The goal is a density of 10.648 g/cm³, within 0.200 g/cm³, among 10 crystals that contain zirconium. Each candidate is calculated in turn, using PBEsol in VASP.

The candidates and their known mean atomic masses are as follows.

\begin{tabular}{lrr}
\hline
candidate & structure & mean atomic mass (u) \\
\hline
Zr2InNiAu & Cmmm & 110.59 \\
MgZrInRu & F-43m & 82.85 \\
EuZrS2F2 & P4mm & 57.55 \\
ZrCo2Si6 & P-3m1 & 41.96 \\
ZrAg & R-3m & 99.55 \\
ZrHfTaSi & Pm & 119.69 \\
ZrSi6Ge2C5 & R3m & 33.22 \\
ZrPdP2 & P4/nmm & 64.90 \\
Ba2ZrO4 & I4/mmm & 61.41 \\
ZrMoCS & P6\_3mc & 57.81 \\
\hline
\end{tabular}

For crystals that contain zirconium, earlier results mostly pair a higher mean atomic mass with a higher density. Candidates are picked with this in mind.

1. We start with Ba2ZrO4, which gives 6.079 g/cm³.
2. Below target, so we choose a higher mean atomic mass. ZrHfTaSi (119.69 u) gives 10.621 g/cm³.

With this result, the crystal that was looked for is found after two runs.